## Finding a crystal with a set volume per atom among crystals of space group Pm

Among 10 crystals of space group Pm, we looked for a volume per atom of 32.378 Å³ to within 0.500 Å³, calculating one candidate at a time with optB88-vdW in CP2K. The table below gives the known mean atomic mass of each candidate.

| candidate | mean atomic mass (u) |
|---|---|
| Fe3NiP4 | 43.8 |
| AlGa3As2P2 | 56.0 |
| ReWMo2P4I4 | 99.5 |
| Pb4TeSe2S | 143.3 |
| W3MoTe6Se2 | 130.9 |
| WMoBr4O4 | 66.3 |
| TiTa2VC2 | 80.8 |
| ZrSiGe3SnN8 | 40.6 |
| W2Mo2Si5Ge3 | 76.5 |
| Zr3TaSi2Ge2 | 82.0 |

Earlier results for crystals of space group Pm showed that those with a higher mean atomic mass mostly have a larger volume per atom. This guided the choice of candidates.

We started with ZrSiGe3SnN8, which gave 13.787 Å³. Too low. The next candidate, W3MoTe6Se2, had a higher mean atomic mass of 130.9 u and came out at 26.456 Å³. This was too low, so a crystal with a higher mean atomic mass came next: Pb4TeSe2S, whose mean atomic mass is 143.3 u. It gave 32.050 Å³. The target was met by Pb4TeSe2S at 32.050 Å³.